This entry searches for the pressure at which CdCu2SnTe4 (I-42m) has a lattice parameter a of 6.1802 Å, within 0.0030 Å. All runs use PBEsol in VASP. Runs are available only at 0, 0.5, 1 and 1.5 GPa.

The first run is at 0 GPa. It gives 6.2005 Å. The value so far is too high. Since pressure usually shortens the lattice parameters, the next setting is 1 GPa. It gives 6.1617 Å. A straight line through the last two runs reaches the target at about 0.52 GPa. The nearest setting available is 0.5 GPa. It gives 6.1807 Å. That is close enough to 6.1802 Å. Search done after three runs.

Runs, in the order made:

```
pressure (GPa)   a (Å)
0               6.2005
1               6.1617
0.5             6.1807
```